Finding the biaxial strain in the (0001) plane that gives Rb3As (P6_3/mmc) the wanted density

The goal is a density of 2.955 g/cm³ for Rb3As (P6_3/mmc), within 0.010 g/cm³. We change the biaxial strain in the (0001) plane and calculate the density with PBE, using the unnamed code. Pick the setting from this list: -2, -1, 0, +1 and +2 %. Other values cannot be run.

We start at -1 %. The result is 3.113 g/cm³. The current value is too high. Because stretching a crystal usually lowers its density, the next setting is +1 %. This run gives 3.011 g/cm³. From the last two runs, a straight line points to about +2.1 %. We use +2 %, the nearest available setting. The result is 2.961 g/cm³. This lies within the tolerance. The search took three runs.